### Search among crystals of three elements by volume per atom

A volume per atom of 27.594 Å³, within 0.600 Å³, is the target for a search among 10 crystals of three elements. Each candidate is calculated in turn with MACE-MPA-0+D3(BJ) in MACE.

The table below lists the known mean atomic mass of each candidate.

```
candidate          mean atomic mass (u)
CaZn2P2 (P-3m1)                    46.6
Al2Ga3N5 (R3m)                     33.3
NbTlC2 (P6_3mc)                    80.3
Zn3CdSe4 (P-43m)                   78.1
SrMnO3 (P6_3/mmc)                  38.1
Zn2P2O7 (C2/m)                     27.7
AlInAs2 (P3m1)                     72.9
P8Se11S (P1)                       57.4
Al2TeSe (P-6m2)                    65.1
Mo4Se7S (P3m1)                     80.7
```

Earlier results for crystals of three elements show that those with a higher mean atomic mass mostly have a larger volume per atom. For crystals of three elements, this is used to guide the choice. The search starts with P8Se11S, which gives 24.850 Å³. As the last value lies below the target, Al2TeSe, with a higher mean atomic mass of 65.1 u, follows. It yields 27.276 Å³. The crystal sought is thereby found, and no further candidates are examined.